The biaxial strain in the (0001) plane at which the band gap of TiSiC2 (P3m1) reaches 1.038 eV, within 0.005 eV, was sought by calculations at the LDA level with SIESTA 5.4.2. The accessible settings are restricted to -1, 0, +1 and +2 %, and no runs are possible at any other value.

At +2 %, a value of 1.136 eV was obtained in the first run. A value above the target was obtained in the first run, which used a setting at one end of the range. The search is therefore continued on the one remaining side, with +1 %. The result is 1.115 eV. As the last step fell short in the correct direction, the next run was performed at −1 %. It gave 1.035 eV. The target of 1.038 eV is thus met within the tolerance, and the search is ended after three runs. By interpolation between the runs, exactly 1.038 eV would be reached at about −0.92 %.